Finding a target band gap among crystals of space group P3m1 that contain phosphorus

The goal is to find, among 8 crystals of space group P3m1 that contain phosphorus, one with a band gap of 0.35 eV ± 0.05 eV. Each candidate is calculated with vdW-DF3-opt1 in Quantum ESPRESSO 7.5.

The volume per atom of each candidate is known from earlier calculations:

```
candidate  volume per atom (Å³)
PTeI                      29.12
SrMg2AsP                  23.68
BaMg2AsP                  25.60
CaMg2AsP                  22.02
AlB2SbP2                  16.84
Al2PN                     15.17
GaB2SbP2                  16.62
InB2SbP2                  18.21
```

Earlier results for crystals of space group P3m1 that contain phosphorus show that those with a larger volume per atom mostly have a larger band gap. This guides the choice of the next candidate. First, PTeI is calculated, giving a band gap of 0.77 eV. That is too high, so a crystal with a smaller volume per atom comes next: BaMg2AsP, with a volume per atom of 25.60 Å³. It gives 1.07 eV. The result for BaMg2AsP moved away from the target, against the rule of thumb, so the volume per atom is not all that counts. Since the value is too high, we choose AlB2SbP2, whose volume per atom is smaller at 16.84 Å³. The result is 0.37 eV. This crystal matches the target of 0.35 eV, and the search ends after three runs.